Calculations with PBEsol in Quantum ESPRESSO were used to find at which biaxial strain in the (001) plane the minimum direct gap of TeO2 (P4_32_12) came to 2.742 eV, within 0.006 eV. The geometries used here came from an earlier relaxation with PBE. The runs were restricted to the following settings: -1.6, -0.8, 0, +0.8 and +1.6 %.

At 0 %, the starting point, the result was 2.806 eV. The result exceeded the target, but one run alone did not indicate the direction. A second run at -1.6 % gave 2.861 eV. A linear estimate from the last two runs gave about +1.86 %, and the calculation was therefore made at +1.6 %, the nearest setting, yielding 2.740 eV. With this value inside the tolerance, the search was complete after three runs.